**AgBiSe2 (R-3m): finding the strain along [0001] under uniaxial stress for a given density**

Problem: at which strain along [0001] under uniaxial stress does the density of AgBiSe2 (R-3m) reach 7.701 g/cm³, to within 0.006 g/cm³? This is answered by calculations with MACE-MPA-0 in MACE 0.3.16. Calculations can only be run at the following settings: -1.5, 0, +1.5 and +3 %.

At 0 % the result is 7.785 g/cm³.

So far the result is too high, and stretching a crystal usually lowers its density. This points to +3 %, where we obtain 7.701 g/cm³. That lies within the tolerance, and the search is complete after two runs.